At which strain along [001] under uniaxial stress does the volume per atom of NbP (I4_1md) reach 15.69 Å³, within 0.01 Å³? Calculations with PBEsol in GPAW 26.7.0 are used to find it. Only the settings -2, -1, 0, +1 and +2 % are available for runs.

The first run, at −2 %, gives 15.39 Å³. The search moves to −1 %, because the value is too low and stretching a crystal usually gives it more volume. At −1 % the result is 15.46 Å³. The last two results, joined by a straight line, reach the target at about +2.3 %. At +2 %, the nearest available setting, the result is 15.69 Å³. This matches the target within tolerance. Three runs in total.

All runs described above are listed below in the order in which they were made.

```
strain (%)  volume per atom (Å³)
−2                         15.39
−1                         15.46
2                          15.69
```